## The biaxial strain in the (100) plane at which KNaMg2As2 (P4mm) reaches a given density

Goal: the biaxial strain in the (100) plane where KNaMg2As2 (P4mm)'s density comes to 2.855 g/cm³, within 0.010 g/cm³. Calculations are done with PBEsol in Quantum ESPRESSO. The choice of setting is limited to -1.5, 0, +1.5 and +3 %.

Start at 0 %. The result is 2.921 g/cm³. The result is too high. Recall that stretching a crystal usually lowers its density. We therefore try +3 % and get 2.780 g/cm³. Draw a straight line through the last two results. It meets the target near +1.4 %. So the next run is at +1.5 %, which gives 2.850 g/cm³. This meets the target 2.855 g/cm³. No further runs are needed.